Which of the 10 crystals of three elements reaches a band gap of 3.77 eV, within 0.10 eV, follows from calculations with PBEsol in Quantum ESPRESSO 7.5, run for one candidate at a time. A separate method, PBE, supplies the relaxed crystal structures used here.

Below, the table shows the mean atomic mass of each candidate, available beforehand.

```
candidate         structure  mean atomic mass (u)
Ba2SnO4              I4/mmm                    65
LaAu2Si2             I4/mmm                   118
BaTiO3     cubic perovskite                    47
LiNbO3                 C2/m                    30
SrTiO3     cubic perovskite                    37
ScAl5N6                  R3                    22
Fe2NiIr              P4/mmm                    91
YGaN2                  R-3m                    47
Zr2VN3                P-6m2                    46
Nb2GaC             P6_3/mmc                    67
```

In earlier results for crystals of three elements, the band gap is mostly smaller when the mean atomic mass is higher. The candidates are chosen with this in mind.

The search starts with Nb2GaC, whose band gap comes out at 0.00 eV.

Too low. A candidate with a lower mean atomic mass follows, namely ScAl5N6 at 22 u, and yields 3.75 eV.

The crystal therefore fits the target, which ends the search.